For BiI3 (R-3), the share of Bi replaced by Sb is varied until the lattice parameter a equals 7.5276 Å within 0.0070 Å. Each run uses PBE+D3(BJ) in GPAW. The settings at which a run can be performed are 0, 25, 50, 75 and 100 %, and no intermediate values are available.

A first calculation at 100 % gives 7.3903 Å.

The first run used the outermost setting and gave a value that is too low. Only settings on one side remain, so the next run uses 50 %. It gives 7.4596 Å.

By a linear estimate through the last two points, the target lies at about 1 %. The next run uses 0 % and yields 7.5279 Å.

This is within the tolerance of the target, and the search stops after three runs.